Take ScGaO3 (P6_3/mmc). We change its biaxial strain in the (11-20) plane until the strain normal to the plane is −1.13 %, within 0.20 %. The calculations are PET-OMat-S, done in UPET 0.3.1. The catch is that runs exist for -2.4, -1.2, +1.2 and +2.4 % and for nothing in between.

Start with +2.4 %. The value comes out at −1.98 %. Right now we are too low. From physics, a crystal that is stretched in a plane usually gets thinner across it. So the next run should use −1.2 %. That run gives 1.17 %. A linear estimate from the last two points puts the target near +1.4 %. We run at +1.2 %, the closest available setting. That gives −1.05 %. This meets the target −1.13 % within the tolerance. No more runs are needed.